We want to find the thickness of a film with (001) faces that brings the minimum direct gap of BaCO3 (Pnma) to 8.01 eV, with a tolerance of 0.02 eV, using GLLB-SC calculations in GPAW 26.7.0. Before these calculations, the structures were relaxed with LDA, a different method. We are restricted to the settings 4.4, 8.9, 13.3 and 17.7 Å, and no other runs can be performed.

Our first run is made at 17.7 Å, and it gives 7.94 eV.

The value from the first run, made at an extreme setting, is too low. Because no setting lies further out on that side, the search must turn toward the others, and the next run, with 8.9 Å, gives 8.10 eV.

The target therefore lies between the results at 8.9 Å and 17.7 Å, so the next run is at 13.3 Å, which lies between them. It gives 8.01 eV.

The result lies within the tolerance, and the search for 8.01 eV is complete after three runs.